## Finding a match in Debye temperature among crystals of space group Pm-3m

The goal is to find, among 12 crystals of space group Pm-3m, a crystal whose Debye temperature is 569.46 K to within 20.00 K. The Debye temperature was computed with PBEsol in Quantum ESPRESSO 7.5, candidate by candidate. Here is the volume per atom for each candidate, taken from earlier calculations:

| candidate | volume per atom (Å³) |
|---|---|
| K4HCl3 | 28.95 |
| K4H3Cl | 25.26 |
| SrB6 | 10.38 |
| Rb4BrF3 | 28.49 |
| K3AgBr4 | 31.17 |
| Hf3TaC4 | 11.85 |
| Ca4SeO3 | 17.06 |
| Na4H3Cl | 17.25 |
| La4PSe3 | 27.07 |
| Sc3SnC | 17.97 |
| Li4H3Cl | 11.22 |
| Sr3AsBr3 | 33.69 |

Among crystals of space group Pm-3m, the earlier data show volume per atom and Debye temperature mostly moving in opposite directions: a larger volume per atom usually means a lower Debye temperature. The choice of candidates follows that. La4PSe3 comes first, at 282.16 K. The value falls short, so the search moves to a smaller volume per atom. Ca4SeO3, with 17.06 Å³, comes out at 520.64 K. Since the result is below the target, I picked a crystal with a smaller volume per atom, Hf3TaC4 with 11.85 Å³, and got 569.31 K. This crystal fits 569.46 K, which means the search is over after three runs.